**A target density for Ge11Sn5 (Pmm2): search over the biaxial strain in the (010) plane**

The task is set for Ge11Sn5 (Pmm2). At which biaxial strain in the (010) plane does its density come to 5.514 g/cm³, within 0.010 g/cm³? Calculations with MACE-MPA-0 in MACE 0.3.16 are used to answer this. No settings other than -1.5, -0.75, 0, +0.75 and +1.5 % can be used for the runs.

A first run at -0.75 % gives 5.463 g/cm³.
-1.5 % is chosen next. The reason is that the current value is too low and stretching a crystal usually lowers its density. The run at -1.5 % gives 5.510 g/cm³.
With this, the tolerance is met after two runs. No further runs are made.